Using PBEsol in VASP 6.6.1, we look for a crystal with an ionisation energy of 6.319 eV, within 0.040 eV, among 10 films with (11-20) faces. The candidates are calculated one by one. Earlier calculations give the band gap of each candidate, listed in the table below.

```
candidate            crystal structure                     film  band gap (eV)
Mg5Zn5Te4Se6(11-20)                  –  10 Å, Te at the surface          2.213
CuCl(11-20)                   wurtzite                    5.6 Å          2.099
Na5BrCl4(11-20)                   R-3m                    4.0 Å          4.291
AlIn2Sb2P(11-20)                  P3m1                    6.5 Å          0.381
HgPbS2(11-20)                      R3m                    4.1 Å          1.804
LiScS2(11-20)                    P-6m2                   13.0 Å          1.357
YScAl2N4(11-20)                   R-3m                    7.8 Å          0.743
GeSe(11-20)                        R3m                   21.5 Å          0.401
GeSnTeSe(11-20)                    R3m                    8.3 Å          0.562
KNaI2(11-20)                      R-3m                    9.4 Å          3.436
```

Among films with (11-20) faces, earlier results show the ionisation energy mostly rising with the band gap: a larger band gap usually means a higher ionisation energy. This guides the search.

The first candidate is HgPbS2(11-20), and its ionisation energy comes out as 5.236 eV. That is too low, so the next candidate should have a larger band gap: KNaI2(11-20), with 3.436 eV. It gives 5.549 eV. Since we are below the target, we move to a larger band gap and try Na5BrCl4(11-20), with a band gap of 4.291 eV. This gives 6.308 eV. We are within the tolerance now, so the search stops here with this crystal after three runs.